At which share of Te replaced by S does the volume per atom of PdTe2 (Pa-3) reach 17.7 Å³, within 0.4 Å³? We answered this with calculations using PBE in Quantum ESPRESSO. The available runs are restricted to 0, 12.5, 62.5, 87.5 and 100 %, and intermediate settings were not computed.

A first calculation at 12.5 % yields 24.3 Å³.
This is too high, and since one run does not show which way to go, we made a second run at 0 %, which gives 25.1 Å³.
That step went the wrong way, so we moved to 62.5 %, on the other side, which gives 20.3 Å³.
A straight line through the last two runs reaches the target at about 96 %. The nearest available setting is 100 %, which gives 17.7 Å³.
This lies within the tolerance around the target of 17.7 Å³, so the search ends after four runs.